## Finding the biaxial strain in the (0001) plane that gives PbSbAsO6 (P-31c) a chosen band gap

For PbSbAsO6 (P-31c) we are looking for the biaxial strain in the (0001) plane that gives a band gap of 2.21 eV, with a tolerance of 0.05 eV. The calculations use r2SCAN+rVV10 in VASP 6.6.1. The geometry of each crystal comes from an earlier relaxation with PBEsol. The list of possible settings is short: -2.4, -1.2, 0, +1.2 and +2.4 %. Nothing outside that list can be run.

Starting at -1.2 %, we get 2.65 eV.
That is too high, and from one run we can't tell which way to go. So we try -2.4 % as well, which gives 2.87 eV.
Putting a straight line through the last two results puts the target at roughly +1.2 %. The closest setting is +1.2 %, and there we get 2.20 eV.
That is within the tolerance of the target, so the search ends here.